Which of 17 crystals of space group P3m1 has a Debye temperature of 664.2 K, within 20.0 K? The Debye temperature is calculated one candidate at a time with PBEsol in the unnamed code. Earlier calculations give the volume per atom for each candidate. These values are listed below.

```
candidate	volume per atom (Å³)
TaSi3C4	11.23
NbSi3C4	11.22
ZrMo3CN3	10.43
Si2Ge3C	18.20
Si4GeC5	10.64
AlInSbAs	28.59
Mg2ZnCdO4	12.86
MgZn2O3	11.82
AlInAsP	24.02
GaIn5Sb6	33.63
Si4SnC5	11.39
TiMo3CN3	9.81
HfTiNbN3	10.43
TaNb3CN3	13.04
MgCd2O3	14.71
NbMo3CN3	10.11
SiGe2Sn3	28.03
```

Among crystals of space group P3m1, earlier results link a larger volume per atom to a lower Debye temperature in most cases. We use this to choose.

We start with MgZn2O3, which gives 439.3 K.

This is too low. A crystal with a smaller volume per atom is next: TiMo3CN3, with 9.81 Å³. It gives 843.2 K.

The linear estimate for the volume per atom is about 10.70 Å³. Si4GeC5 comes closest among the remaining candidates, at 10.64 Å³. Result: 1015.6 K.

Contrary to the rule of thumb, the result for Si4GeC5 moved away from the target. The volume per atom is not the only factor here. We go on. To bring the value down, a crystal with a larger volume per atom is chosen. This is TaSi3C4 (11.23 Å³), which gives 667.5 K.

This is the crystal sought. The search ends after four runs.